At which pressure does KSi2BO6 (P2_12_12_1) reach a band gap of 5.773 eV, within 0.020 eV? We answer this with PBE calculations in CP2K. Before these calculations, the crystal structures were relaxed with r2SCAN. The available settings are 0, 1.5, 3 and 4.5 GPa, and runs are limited to these.

The first run, at 0 GPa, gives 5.551 eV. Because the first run already sat at one end of the range and came out too low, the search can only move to one side. With 1.5 GPa, the result is 5.666 eV. Linearly, the last two runs point to about 2.9 GPa. Running at 3 GPa, the nearest available, yields 5.773 eV. The target of 5.773 eV is thus met within the tolerance after three runs.